### Finding a crystal with a given band gap on the k-point mesh among crystals that contain germanium

Which of 11 crystals that contain germanium has a band gap on the k-point mesh of 1.60 eV, within 0.08 eV? I calculate the band gap on the k-point mesh with PBE+U in VASP, one candidate at a time. A gap below 0.1 eV counts as zero.

The table below lists the mean atomic mass of each candidate, which is already known.

| candidate | mean atomic mass (u) |
|---|---|
| Mn3NiGeO7 (P6_3) | 34.0 |
| Gd6Cu16Ge7 (Fm-3m) | 85.1 |
| EuHoFeGe2 (C2/m) | 103.6 |
| Mn4GeO7 (P6_3) | 33.7 |
| K2Fe4GeO9 (C2) | 32.4 |
| Gd3CoGe2 (Pnma) | 112.7 |
| Na2MnGeO5 (P4/nmm) | 28.2 |
| KVGeO4 (Pna2_1) | 32.4 |
| GdMnGe2O7 (Cmme) | 42.7 |
| Sr2FeGe2O7 (P-42_1m) | 40.7 |
| GdNi2Ge (P6_3/mmc) | 86.8 |

In earlier results for crystals that contain germanium, the band gap on the k-point mesh mostly went down when the mean atomic mass went up. This guides the search.

I start with KVGeO4, which gives 2.10 eV. That is too high, so I take a crystal with a higher mean atomic mass next: GdMnGe2O7, whose mean atomic mass is 42.7 u. It gives 1.38 eV. Linear estimate from the last two runs: a mean atomic mass of about 39.6 u. Of those left, Sr2FeGe2O7 (40.7 u) is nearest and gives 1.83 eV. No untried candidate has a mean atomic mass in the window from 40.7 u to 42.7 u, which is where the results and the search rule point. I therefore end the search after three runs. The nearest value came from GdMnGe2O7: 1.38 eV.